For 14 films that contain aluminium, PBEsol calculations in VASP determine the ionisation energy one crystal at a time until one matches 5.30 eV within 0.10 eV. A prior relaxation with PBE provides the crystal structures for these calculations. Earlier calculations give the band gap of each candidate, listed below.

| candidate | crystal structure | film | band gap (eV) |
|---|---|---|---|
| YAlN2(11-20) | R3m | 5.1 Å | 0.956 |
| Al3AsN2(100) | Imm2 | 8.2 Å | 1.439 |
| AlInAsP(11-20) | R3m | 12.4 Å | 1.024 |
| AlHO2(110) | Pnma | 4.1 Å | 3.923 |
| YAl3N4(100) | C2/m | 14.8 Å | 1.144 |
| AlGaO3(100) | C2/m | 6.0 Å | 2.999 |
| AlP(110) | zinc blende | 7.8 Å | 1.346 |
| Al2PN(11-20) | P3m1 | 3.5 Å | 2.575 |
| AlGaSbAs(11-20) | P3m1 | 4.2 Å | 1.599 |
| Al2CS(11-20) | R-3m | 6.4 Å | 0.436 |
| LiAlO2(11-20) | R-3m | 5.7 Å | 3.511 |
| NaAlO2(010) | Pna2_1 | 7.1 Å | 2.943 |
| Al2GaIn2As5(010) | Cm | 8.4 Å | 1.159 |
| AlGa2In3As3P3(10-10) | P31m | 18.5 Å | 0.643 |

In earlier results, films that contain aluminium whose band gap is larger mostly show an ionisation energy that is higher. The choice of candidates relies on this.

First, we calculate YAlN2(11-20) and obtain 3.61 eV.

The result falls short of the target. We pick NaAlO2(010), with a larger band gap of 2.943 eV, and obtain 5.73 eV.

The last two results, joined by a straight line, point to a band gap of about 2.540 eV. Of the candidates left, Al2PN(11-20) lies closest with 2.575 eV. It gives 5.73 eV.

To bring the value down, the next candidate is Al3AsN2(100), with a smaller band gap of 1.439 eV. It gives 5.28 eV.

This crystal reaches the target of 5.30 eV within the tolerance, and the search stops.